The question here is which biaxial strain in the (110) plane gives WO3 (ReO3 type) a volume per atom of 13.60 Å³, within 0.02 Å³. We calculate the volume per atom with PBEsol, using GPAW. The calculations are possible at -0.75, 0, +0.75 and +1.5 % and at no other setting.

The first run, at 0 %, gives 13.73 Å³.

The current value is too high, and stretching a crystal usually gives it more volume. The next setting is therefore -0.75 %. It returns 13.60 Å³. The result falls within the tolerance, so no further run is needed.